Biaxial strain in the (001) plane as a means of setting the volume per atom of Ba3ZrTi2O9 (Cmmm)

Using LAMMPS with rigid-ion Morse, we determine the biaxial strain in the (001) plane at which the volume per atom of Ba3ZrTi2O9 (Cmmm) comes to 13.096 Å³, allowing a tolerance of 0.020 Å³. Runs are limited to -2.4, -1.6, -0.8 and 0 %, and no intermediate settings are available.

At 0 %, the starting point, the result is 13.466 Å³.
Physically, stretching a crystal usually gives it more volume. As the value so far is too high, the next run was made with -0.8 %, which yields 13.338 Å³.
A linear estimate from the last two results places the target near -2.31 %. We therefore run at -2.4 %, the closest available setting, and obtain 13.093 Å³.
This lies within the tolerance, and the search is complete after three runs in total.